This entry searches 8 crystals of space group R3m that contain sulfur for a maximum zone-centre phonon frequency without LO shift of 252 cm⁻¹, allowing a deviation of 6 cm⁻¹. Each candidate is calculated separately with optB88-vdW in SIESTA. The mean atomic mass is already known for each candidate and is listed below:

| candidate | mean atomic mass (u) |
|---|---|
| ZnHgSeS | 94.25 |
| In2SeS | 85.17 |
| MoTeS | 85.20 |
| ZnCdSeS | 72.21 |
| CdHgSeS | 106.01 |
| Al2SeS | 41.25 |
| PdPtS2 | 91.41 |
| GaInS2 | 62.17 |

The selection is guided by a trend found earlier for crystals of space group R3m that contain sulfur: those with a higher mean atomic mass tend to have a lower maximum zone-centre phonon frequency without LO shift.

The first calculation concerns PdPtS2, and the result is 297 cm⁻¹. This is too high, so a crystal with a higher mean atomic mass is taken next: CdHgSeS, whose mean atomic mass is 106.01 u. It gives 255 cm⁻¹. The search thus ends with this crystal, whose value matches the target of 252 cm⁻¹ within the tolerance.